The question is which biaxial strain in the (0001) plane brings the mean nearest-neighbour distance of NaAgCl2 (P-3m1) to 2.754 Å, within 0.001 Å. Calculations with PBEsol in VASP answer it. The available settings are limited to -2.25, -1.5, -0.75 and 0 %.

The search begins at -1.5 %, with a result of 2.744 Å. The last result was too low. Given that stretching a crystal usually moves its atoms apart, -0.75 % is chosen next. It yields 2.749 Å. From a straight line through the two latest results, the target is expected near 0.00 %. At 0 %, the nearest setting available, the result is 2.754 Å. This meets the target of 2.754 Å within tolerance, so no further runs are needed.

The table gives every run in chronological order.

| strain (%) | mean nearest-neighbour distance (Å) |
|---|---|
| -1.5 | 2.744 |
| -0.75 | 2.749 |
| 0 | 2.754 |